Using PBE in GPAW, we searched for the share of In replaced by Al at which the lattice parameter a of In2AsP (Pmn2_1) equalled 4.20 Å within 0.02 Å. Runs could be carried out only at 0, 25, 50, 75 and 100 %, so the search was restricted to these settings.

Starting at 0 %, we found 4.28 Å.

With the first run at the end of the available range and its result too high, every remaining candidate lay on one side. We took 50 % next and obtained 4.12 Å.

Treating the last two results as lying on a straight line gave an estimate of about 25 %, so the next run was made at 25 %, yielding 4.19 Å.

The result was close enough to 4.20 Å, within the tolerance, and the search stopped here.

The runs, in the order in which they were made, were as follows.

```json
[
  {"share replaced (%)": 0, "a (Å)": 4.28},
  {"share replaced (%)": 50, "a (Å)": 4.12},
  {"share replaced (%)": 25, "a (Å)": 4.19}
]
```